Finding the pressure that gives BeSe (zinc blende) a chosen minimum direct gap

At what pressure does the minimum direct gap of BeSe (zinc blende) reach 4.87 eV, to within 0.01 eV? We answer this with calculations using LDA in VASP 6.6.1. The runs are restricted to 0, 4, 8 and 12 GPa, and no other settings can be used.

At 0 GPa, the first calculation gives 4.42 eV. At the extreme setting the value is too low. With no setting further out to try, the search has to continue on the opposite side, and 4 GPa is the next candidate. Its result is 4.76 eV.

That moved the value the right way, though not far enough. Going further, to 12 GPa, gives 4.87 eV. This is within the tolerance, so the search stops here.